We seek the biaxial strain in the (001) plane at which RbMnF3 (cubic perovskite) has a band gap of 4.275 eV, within 0.010 eV. The calculations use PBE+U in SIESTA. Before these calculations, the structures had been relaxed with PBEsol. We can run the calculation at -4.5, -3, -1.5 and 0 %, and at no other setting.

First run: at 0 %, the value is 4.351 eV. An extreme setting was tried first. The value there is too high. Only one direction is left open. Setting -3 % is run next. It yields 4.173 eV.

From the last two runs, a straight line gives about -1.3 %. We take -1.5 %, the nearest setting. It returns 4.269 eV. This matches the target of 4.275 eV within the tolerance. The search ends after three runs.